**Finding the number of layers that gives InCuTe2 (P-4m2) the wanted ionisation energy**

At what number of layers does the ionisation energy of InCuTe2 (P-4m2) come to 4.193 eV, within 0.020 eV? This is settled by calculations with GPAW using PBEsol+D3(BJ). The crystal structures used here had previously been relaxed with PBE+D3(BJ). Because runs can be performed only at 1, 2, 3 and 5 layers, the discussion that follows is confined to these settings.

A calculation at 5 layers provides the starting value of 4.147 eV. A value that is too low at the very end of the range leaves only the settings on one side to be tried, and the search accordingly moved to 2 layers, where the result was 4.286 eV. The target lies between the results at 2 layers and 5 layers, so the next run is made at 3 layers, in between, and gives 4.206 eV. The result is therefore close enough to the target, and the search concluded after three runs.